This section seeks, among 14 crystals that contain scandium, a crystal whose band gap equals 2.2 eV to within 0.1 eV, with each candidate calculated in turn using r2SCAN as implemented in GPAW. The mean nearest-neighbour distance of each candidate, known from earlier calculations, is listed in the following table.

| candidate | structure | mean nearest-neighbour distance (Å) |
|---|---|---|
| ScGaN2 | P3m1 | 2.00 |
| YSc5N6 | Pmmm | 2.25 |
| LiSc2Pt | Heusler | 2.86 |
| ScF3 | P-3m1 | 2.10 |
| ScRhS | half-Heusler | 2.56 |
| ScZrBC2 | Cmcm | 1.79 |
| ScAl2GaN4 | P-42m | 1.94 |
| Sc2In | P6_3/mmc | 2.98 |
| ScPtSb | half-Heusler | 2.75 |
| MgSc | CsCl type | 3.12 |
| ScTaPb2O6 | P4/mmm | 2.14 |
| ScGaCu2 | Heusler | 2.66 |
| Sc2AlBN4 | Pm | 1.80 |
| ScAuC | P6_3mc | 2.32 |

Previous results for crystals that contain scandium suggest an opposing trend: where the mean nearest-neighbour distance is larger, the band gap is mostly smaller, and the search draws on this. The first crystal calculated is MgSc, which gives 0.0 eV. The result lies below the target, so the next candidate should have a smaller mean nearest-neighbour distance. This is ScGaCu2, whose mean nearest-neighbour distance is 2.66 Å, and it yields 0.0 eV. With the value too low, the next choice is ScTaPb2O6, which has a smaller mean nearest-neighbour distance of 2.14 Å and gives 2.4 eV. A linear estimate from the two latest results gives a mean nearest-neighbour distance of about 2.18 Å for the target, and YSc5N6, which at 2.25 Å comes nearest among the remaining crystals, gives 0.4 eV. After four runs, the search ends without a match. Taken together with the rule that guided the selection, the results so far place the wanted crystal at a mean nearest-neighbour distance between 2.14 Å and 2.25 Å, yet none of the candidates still untried falls within that interval. The closest result obtained was that of ScTaPb2O6, at 2.4 eV.